Finding the biaxial strain in the (001) plane that gives GaP (zinc blende) the wanted minimum direct gap

Calculations with GPAW 26.7.0 at the PBE0@PBE level are employed to determine the biaxial strain in the (001) plane at which the minimum direct gap of GaP (zinc blende) equals 3.27 eV within 0.03 eV. The geometries entering these calculations stem from an earlier relaxation with PBEsol. It should be kept in mind that the available settings are limited to -2.4, -1.2, 0, +1.2 and +2.4 %.

The first run, at 0 %, gives 3.48 eV. Being too high, the value calls for a second run to find the direction, and at +2.4 % this yields 3.06 eV. A linear estimate based on the two latest runs gives roughly +1.2 %, and the calculation at the closest available setting, +1.2 %, returns 3.27 eV. This lies within the tolerance, and the search ended there.